Matching a wanted mean nearest-neighbour distance among crystals of space group Cmmm

Which of 10 crystals of space group Cmmm has a mean nearest-neighbour distance of 2.5757 Å, give or take 0.0200 Å? To answer this, we calculate the mean nearest-neighbour distance of one candidate after another, using PBEsol in Quantum ESPRESSO 7.5.

We can use the mean atomic mass, which is already known for all candidates, and which the table below lists.

\begin{tabular}{lr}
\hline
candidate & mean atomic mass (u) \\
\hline
YAlIn2N4 & 50.2 \\
TaSi & 104.5 \\
Ta3NbC4 & 85.5 \\
LaYRu4Si4 & 74.4 \\
YTlBr4 & 102.2 \\
Al4NiPt2Rh & 82.5 \\
ZrNb3O8 & 41.5 \\
NbMo & 94.4 \\
Hf2TiVN4 & 64.0 \\
TiTa3C4 & 79.8 \\
\hline
\end{tabular}

Among crystals of space group Cmmm, earlier results show that the mean nearest-neighbour distance is mostly larger when the mean atomic mass is higher, which gives us a sensible order in which to test the candidates.

1. As a first candidate we take LaYRu4Si4, which gives 2.5288 Å.
2. Since we are below the target, the next candidate should have a higher mean atomic mass. We choose TiTa3C4, whose mean atomic mass is 79.8 u, and get 2.1960 Å.
3. Against our expectation, the result for TiTa3C4 moved away from the target, a reminder that the mean atomic mass is only a rough guide. The search continues. Because the value is below the target, we look for a higher mean atomic mass and take TaSi (104.5 u). Its result is 2.5776 Å.

With this result the search is over, because this crystal is the one being sought.